We run VASP with evGW@r2SCAN on BaCaTi2O6 (Pmm2) and change the biaxial strain in the (100) plane until the band gap lands on 4.7 eV, within 0.1 eV. We don't relax the structures in these runs. That step uses HSE06, a different method, and happens first. The runs are limited to -2.4, -1.2, 0, +1.2 and +2.4 %, and nothing in between.

The first run, at +1.2 %, gives 5.2 eV.

That is too high, and one run doesn't tell us which way to go, so we try −1.2 % next, which gives 4.8 eV.

We now hit 4.7 eV within the tolerance, which finishes the search after two runs.